We seek the biaxial strain in the (001) plane at which Li4TeSeO8 (Amm2) attains a minimum direct gap of 2.540 eV, within 0.009 eV, using PBEsol calculations in VASP 6.6.1. Calculations are, however, available only at -3, -1.5, 0, +1.5 and +3 %, so the answer must be drawn from these settings alone.

The first run, at -3 %, gives 2.378 eV. At the extreme setting tried first, the value came out too low. This leaves only the settings on one side of it, and of these 0 % is the next to be tried, yielding 2.517 eV. Continuing in the same direction to +1.5 %, one obtains 2.562 eV. Although the target of 2.540 eV is bracketed by the results for 0 % and +1.5 %, two neighbouring settings, it is not matched within the tolerance by either. The best available is +1.5 %, at 2.562 eV. A linear estimate places the target at about +0.8 %.